### Which biaxial strain in the (111) plane gives Ca (fcc) the Fermi velocity we want?

The task is to find the biaxial strain in the (111) plane at which Ca (fcc) has a Fermi velocity of 3.73 ×10⁵ m/s, within 0.01 ×10⁵ m/s, using PBE+D4 calculations in VASP. The search is confined to -1, 0, +1 and +2 %, as these are the only settings at which runs can be made.

A first calculation is made at +1 %. It returns 3.80 ×10⁵ m/s. With the value too high and no direction yet known, the next calculation goes to -1 %. It returns 3.73 ×10⁵ m/s. Close enough: the search is complete.